Problem: among 14 films with (111) faces, find one with an electron affinity within 0.1 eV of 4.1 eV. Method: PBEsol, in GPAW, calculating one candidate after another. We start from known values. The band gap of each candidate has been calculated before, and the table shows the results.

```
candidate      crystal structure                               film  band gap (eV)
Si3Br(111)                     –   9 Å, H-capped, Br at the surface           0.76
CaClF(111)                     –              8 Å, F at the surface           4.75
Cs2TeI6(111)               Fm-3m                              6.7 Å           1.64
Ge4Br(111)                     –  13 Å, H-capped, Br at the surface           0.19
Rb2PdCl6(111)              Fm-3m                             17.1 Å           1.28
PbF2(111)               fluorite                             17.0 Å           4.05
Si3Cl(111)                     –   9 Å, H-capped, Cl at the surface           0.82
Si(111)                  diamond                   15.7 Å, H-capped           0.78
Rb2SnBr6(111)              Fm-3m                             18.4 Å           1.30
Ge(111)                  diamond                    6.6 Å, H-capped           0.68
Ge4H(111)                      –   13 Å, H-capped, H at the surface           0.34
CaBrCl(111)                    –             8 Å, Br at the surface           4.87
CaICl(111)                     –              8 Å, I at the surface           4.22
Cu2O(111)                  Pn-3m                              7.4 Å           0.60
```

We can be guided by a trend seen before in films with (111) faces: those with a larger band gap mostly have a smaller electron affinity. The first candidate is Ge(111), and its electron affinity comes out as 3.9 eV. The value falls short, which points to a crystal with a smaller band gap. For Ge4H(111) (band gap 0.34 eV) the calculation yields 4.1 eV. That matches the target of 4.1 eV, and the search is complete.